The task is to find the biaxial strain in the (0001) plane that brings the density of WMoSe4 (P-6m2) to 7.93 g/cm³. A deviation of up to 0.03 g/cm³ is accepted. We use PBE+D3(BJ) in VASP 6.6.1. The available settings are 0, +1.5, +3 and +4.5 %. No others can be used.

The first run, at 0 %, gives 8.32 g/cm³. The current result is too high. Because stretching a crystal usually lowers its density, the search turned to +3 %, which gave 7.94 g/cm³. The search ends here. The setting +3 % gives 7.94 g/cm³, which meets the target.